For PbTiO3 (P4mm), the isotropic strain is varied until the volume per atom comes to 13.0 Å³ within 0.1 Å³, with each run calculated by r2SCAN in the unnamed plane-wave code. Runs are possible only at the following settings: -5.06, -4.18, -0.83, 0, +2.31, +5.26 and +5.83 %.

A first run at 0 % comes out at 13.2 Å³. The value so far is too high. Because a stretched lattice has more volume per atom, the next run uses −4.18 %, which gives 11.7 Å³. From the last two runs, a straight line puts the target at about −0.56 %. Closest to that is −0.83 %, with a result of 12.9 Å³. This lies within the tolerance, so the search ends here.